The target is a volume per atom of 24.188 Å³, within 0.700 Å³, and the candidates are 11 crystals that contain magnesium. Calculations with BLYP in VASP are run for one candidate after another. The search is guided by the mean atomic mass, which is known for each candidate and listed here.

| candidate | structure | mean atomic mass (u) |
|---|---|---|
| MgB2 | P6/mmm | 15.31 |
| Mg4CdS5 | R3m | 36.99 |
| Mg2C3 | C2/m | 16.93 |
| MgO | CsCl type | 20.15 |
| Mg4TeSe2S | Cm | 51.85 |
| MgCN2 | R-3m | 16.08 |
| Mg3BeTe4 | P-43m | 74.04 |
| MgO | R-3m | 20.15 |
| BaSrMgWO6 | F-43m | 52.91 |
| MgZnO2 | Pm | 30.42 |
| MgZrN2 | P3m1 | 35.89 |

Previous results for crystals that contain magnesium point to a common trend, in which candidates with a higher mean atomic mass mostly have a larger volume per atom. This trend is used to pick the next candidate. The first crystal to be calculated is MgB2, and the result is 9.742 Å³. To bring the value up, the next candidate should have a higher mean atomic mass. The choice is Mg4TeSe2S, at 51.85 u, which gives 28.440 Å³. From the last two points, a straight line predicts a mean atomic mass of roughly 43.54 u. The nearest remaining crystal is Mg4CdS5, with 36.99 u. It yields 24.423 Å³. This crystal is the one that was looked for, so the search ends here.